**Strain along [0001] under uniaxial stress and the uniaxial stress of NbB2 (P6/mmm)**

The task is to locate the strain along [0001] under uniaxial stress for which the uniaxial stress of NbB2 (P6/mmm) equals −1.8 GPa, with a tolerance of 0.4 GPa. All runs use PBEsol in the unnamed plane-wave code. Calculations are available only at -1, -0.5, +0.5 and +1 %, so the question can be answered only for these settings.

For the first run, at −1 %, the value obtained is −3.6 GPa. As the result is too low and more stretching needs more tensile stress, the search moves to +0.5 %. That run gives 1.9 GPa. From a straight line through the latest two points, the target is expected at about −0.51 %. The next run therefore uses −0.5 %, the closest available setting, and yields −1.8 GPa. With this value inside the tolerance, no further runs are needed.